The goal is to find the biaxial strain in the (001) plane at which the band gap for GeSnSeS (Pm) comes to 0.513 eV, within 0.040 eV. I ran rev-vdW-DF2 calculations in VASP at several settings. Keep in mind that runs are only possible at -2, -1, 0, +1 and +2 %, so the answer has to be one of those settings.

First run: +2 %, giving 0.846 eV. That first value was too high, and because it came from the setting at the edge of the range, there's just one direction left to try. 0 % came next and gave 0.747 eV.

That moved the right way but not far enough, so the next run is further on, at −1 %. It gives 0.637 eV. From the last two runs, a linear estimate gives about −2.1 %. The next run is at −2 %, the closest setting available, and it gives 0.428 eV. That's where the search stops, with no setting inside the tolerance. The target, 0.513 eV, lies between what −2 % and −1 % give, and those two are neighbours. −2 % is the closer of the pair at 0.428 eV, and linear interpolation puts the crossing near −1.6 %.